Using r2SCAN+rVV10 in VASP, I searched 13 crystals that contain scandium for a formation energy of -0.593 eV/atom, within 0.100 eV/atom, one calculation at a time. The table below lists the volume per atom for every candidate, taken from earlier calculations.

| candidate | structure | volume per atom (Å³) |
|---|---|---|
| YScAg2S4 | Cmm2 | 20.29 |
| ScAsTe2Se | R3m | 26.55 |
| ScPbSbBr2 | P-6m2 | 43.63 |
| Sc2SeO2 | I4/mmm | 14.70 |
| Sc2TeSe2 | R3m | 25.90 |
| ScPbPBr2 | P-6m2 | 36.48 |
| ScCuGe | P-62m | 16.07 |
| ScPdSn | half-Heusler | 21.40 |
| Sc5GaN6 | P-62m | 13.01 |
| ScPbPI2 | P-6m2 | 39.38 |
| ScGe2SbTe5 | P3m1 | 29.05 |
| ScGeBiTe4 | R3m | 30.67 |
| LaScAl2O6 | P-3m1 | 11.78 |

Earlier results for crystals that contain scandium show that those with a larger volume per atom mostly have a higher formation energy, and I used this to guide my choice. The search opens with LaScAl2O6, whose formation energy turns out to be -3.468 eV/atom. Falling short of the target, I turned to a crystal with a larger volume per atom, ScPbPI2 at 39.38 Å³. It gives -0.714 eV/atom. By a straight line through the last two points, the target should lie at a volume per atom near 40.59 Å³. I chose ScPbSbBr2 (43.63 Å³) and got -0.579 eV/atom. So this is the crystal the search was meant to find.